The task is to find the share of Sn replaced by Si at which GeSn (zinc blende) has a density of 5.3 g/cm³, to within 0.1 g/cm³. The calculations use PBE in VASP. The choice of settings is limited to 0, 25, 50, 75 and 100 %.

Starting at 75 % gives 4.3 g/cm³. Too low, but a single point does not tell the direction. The second run, at 25 %, gives 5.1 g/cm³. The step helped but was too small. At 0 % the result is 5.3 g/cm³. This meets the target of 5.3 g/cm³ within the tolerance, and the search stops.